Search for the share of Si replaced by Ga that gives Si4GeSn3 (P-43m) the wanted density of states near the Fermi level

Here the question is at what share of Si replaced by Ga the density of states near the Fermi level of Si4GeSn3 (P-43m) comes to 0.020 states/eV per atom within 0.010 states/eV per atom, and it is answered by r2SCAN calculations run in VASP. At 0, 6.25, 12.5 and 25 %, and at no other setting, runs could be performed.

The first run, at 12.5 %, gives 0.177 states/eV per atom. A second run at 0 % is needed, since the first value lies above the target and says nothing about the direction. It returns 0.023 states/eV per atom. The result meets the target of 0.020 states/eV per atom within the tolerance, which ends the search.